The strain along [0001] under uniaxial stress at which the volume per atom of Fe7Ni (P-6m2) reaches 10.37 Å³, within 0.01 Å³, is sought by calculations with PET-OMat-S in UPET. No settings other than -3, -2, -1 and 0 % were considered in the runs.

The search is started at −1 %, which gives 10.30 Å³.

So far the value is too low. 0 % is tried next, since stretching a crystal usually gives it more volume. It gives 10.38 Å³.

The target is thus met within the tolerance after two runs.

For exactly 10.37 Å³, interpolation between the runs suggests a setting of about −0.13 %.